Matching a required density within crystals of space group R-3m

To find a density of 4.8 g/cm³ within 0.5 g/cm³ among 11 crystals of space group R-3m, the candidates are calculated one by one with PBEsol in the unnamed plane-wave code. The candidates and their known mean atomic mass are listed in the table below.

```
candidate  mean atomic mass (u)
MgCdO2                     42.2
BaCaO2                     52.4
K4CdP2                     47.2
CrWN2                      66.0
TaWC2                      97.2
MgO                        20.2
Mn2SeS                     55.2
AlAu4                     163.0
Hf2Ti4C5                   55.3
NbVC2                      42.0
Mg6ZnO7                    23.1
```

The choice of candidates is guided by earlier results for crystals of space group R-3m, in which a higher mean atomic mass mostly coincides with a higher density.

1. The search starts with NbVC2, whose density comes out as 7.0 g/cm³.
2. The result lies above the target. The search therefore moves to MgO, whose mean atomic mass is lower at 20.2 u, and obtains 3.5 g/cm³.
3. A straight line through the previous two results reaches the target at a mean atomic mass of about 28.3 u. Calculating Mg6ZnO7, the closest remaining candidate at 23.1 u, gives 4.1 g/cm³.

After three runs, the search is closed without a result. The rule used to guide it, combined with the values found, requires a mean atomic mass between 23.1 u and 42.0 u, and none of the candidates not yet tried lies in that range. Of the crystals computed, Mg6ZnO7 came closest, with 4.1 g/cm³.